### Which of the crystals of space group P3m1 that contain germanium has the wanted minimum direct gap: work so far

This search covers 9 crystals of space group P3m1 that contain germanium. The aim is a minimum direct gap of 0.4 eV, with a tolerance of 0.1 eV, and the minimum direct gap is computed with PBE in VASP for one candidate at a time. The crystal structures were relaxed beforehand with PBEsol, a different method from the one used for these values. Below is the mean atomic mass of each candidate, which is available before any of the new calculations.

```
candidate  mean atomic mass (u)
MgZnGeO3                     35
GeSiC2                       31
Ge2SnSe3                     83
SiGe                         50
Ge2SnS3                      60
Zr2SiGeO8                    34
Hf2SiGeO8                    49
Si3GeO8                      24
Si2Ge                        43
```

Within crystals of space group P3m1 that contain germanium, earlier results link a higher mean atomic mass to a smaller minimum direct gap in most cases. This relation shapes the choice of candidates.

For the first candidate, Si2Ge, the result is 1.2 eV. The result is above the target, which points to a crystal with a higher mean atomic mass. Next is SiGe (50 u), giving 0.8 eV. A linear estimate from the two most recent results gives a mean atomic mass of about 57 u. The nearest remaining crystal is Ge2SnS3, with 60 u, and it gives 0.2 eV. After three runs, we stop here without a suitable crystal. To meet the target of 0.4 eV, the mean atomic mass should lie between 50 u and 60 u, as both our results and the search rule indicate. No remaining candidate has mean atomic mass in that interval. The closest we came was Ge2SnS3, with 0.2 eV.